Finding the share of Te replaced by S that gives Bi2Te3 (single layer) a chosen lattice parameter b

Aim: find the share of Te replaced by S at which Bi2Te3 (single layer) has a lattice parameter b of 7.5486 Å, within 0.0300 Å. Method: PET-MAD-S 1.6+D3(BJ), run in UPET. The choice is restricted to 0, 16.7, 50, 83.3 and 100 %.

A first run is made at 100 %. It gives 6.9662 Å. Since the first run sat at the edge of the available settings and its value was too low, the remaining settings all lie on one side. Of these, 83.3 % is tried next and gives 7.0634 Å.

Still short of the target, so the search continues in the same direction to 16.7 %, giving 7.4446 Å. The step was in the right direction but fell short. A run at 0 % gives 7.5510 Å. This is close enough, and the search ends.